Among 11 films that contain gallium, we seek one whose electron affinity is 5.15 eV within 0.03 eV, calculating candidates one by one with PBEsol in VASP.

The band gap of every candidate is already known from previous calculations. The values are as follows.

```
candidate,crystal structure,film,band gap (eV)
Li3Al2GaO6(100),C2/m,13.0 Å,2.455
Al4GaAsP4(010),Cm,3.9 Å,2.009
Al2Ga3SbAs4(11-20),R3m,4.1 Å,1.552
GaIn2As2P(11-20),P3m1,8.3 Å,1.084
Al2Ga3As5(11-20),R3m,8.0 Å,0.940
AlGa2Sb2As(010),Imm2,8.5 Å,0.605
Al4GaAs2P3(11-20),R3m,5.9 Å,0.285
Al2GaP3(100),Imm2,3.9 Å,2.071
Al2Ga3Sb4P(100),Imm2,4.2 Å,0.532
Al4GaAs5(100),I-4,9.0 Å,0.532
AlGaSbP(11-20),P3m1,12.3 Å,0.666
```

Among films that contain gallium, a larger band gap has generally gone together with a smaller electron affinity in earlier results. The search makes use of this. The first candidate is GaIn2As2P(11-20), whose electron affinity comes out at 3.95 eV. The next candidate, Al4GaAs2P3(11-20), has a smaller band gap, namely 0.285 eV, since the last result was too low. Its value is 5.16 eV. This is the crystal that was looked for, and no further candidates need be examined.